## Which of the crystals of two elements has the wanted band gap

Among 9 crystals of two elements, we look for a band gap of 4.01 eV, within 0.07 eV. Calculations with HLE17 in VASP 6.6.1 test the candidates one after another. The geometry was not relaxed here. That step used r2SCAN+D3(BJ) beforehand.

Each candidate comes with a known mean atomic mass:

\begin{tabular}{lrr}
\hline
candidate & structure & mean atomic mass (u) \\
\hline
GaTe & C2/m & 98.7 \\
ZrTe2 & R-3m & 115.5 \\
HfSe2 & CdI2 type & 112.1 \\
ZrS2 & R-3m & 51.8 \\
InSe & R3m & 96.9 \\
InSe & P-6m2 & 96.9 \\
GaS & C2/m & 50.9 \\
PbO & P4/nmm & 111.6 \\
ZrO2 & R-3m & 41.1 \\
\hline
\end{tabular}

The choice is guided by earlier results. In crystals of two elements, a higher mean atomic mass mostly comes with a smaller band gap.

The search begins with GaS. It gives 2.50 eV.

That is too low. So a crystal with a lower mean atomic mass comes next: ZrO2, whose mean atomic mass is 41.1 u. It gives 4.05 eV.

It meets the tolerance. This crystal is the answer, found after two runs.